The question is at which biaxial strain in the (0001) plane the band gap of SnS2 (P6_3mc) reaches 0.72 eV, within 0.01 eV. Calculations with LDA (VWN) in FLEUR MaX-R8.1 provide the answer. Before the calculations, the structures were relaxed with PBE+D3(BJ). Calculations are available only at -1.6, -0.8, 0, +0.8 and +1.6 %, so the search is confined to these settings.

A first run at +0.8 % produces 0.80 eV.

The result lies above the target. To find out which way to go, a further run at +1.6 % was performed, which gives 0.72 eV.

That result falls within the tolerance, which brought the search to an end.